Finding a crystal with a set minimum direct gap among crystals that contain arsenic

Question: which of 9 crystals that contain arsenic reaches a minimum direct gap of 4.8 eV, within 0.1 eV? I compute candidates one by one using PBEsol0 in VASP. The geometries come from an earlier relaxation with PBEsol. Each candidate's mean atomic mass is known in advance. The table gives it.

```json
[
  {"candidate": "AuAsP2O7", "structure": "C2", "mean atomic mass (u)": 41},
  {"candidate": "InAs", "structure": "zinc blende", "mean atomic mass (u)": 95},
  {"candidate": "In4Sb3As", "structure": "P-4m2", "mean atomic mass (u)": 112},
  {"candidate": "Si3GeAs4SeO", "structure": "P1", "mean atomic mass (u)": 55},
  {"candidate": "CaCdAsBr", "structure": "P-6m2", "mean atomic mass (u)": 77},
  {"candidate": "GaAs", "structure": "zinc blende", "mean atomic mass (u)": 72},
  {"candidate": "Al2GaAs3", "structure": "P3m1", "mean atomic mass (u)": 58},
  {"candidate": "AlAs", "structure": "wurtzite", "mean atomic mass (u)": 51},
  {"candidate": "Al5SbAs2P2", "structure": "I-4m2", "mean atomic mass (u)": 47}
]
```

I rely on a trend from earlier results for crystals that contain arsenic: those whose mean atomic mass is higher mostly have a minimum direct gap that is smaller.

Starting with AlAs, I obtain 3.2 eV. Below the target, so the next candidate should have a lower mean atomic mass. AuAsP2O7, at 41 u, gives 4.8 eV. It matches the target of 4.8 eV, and I stop after two runs.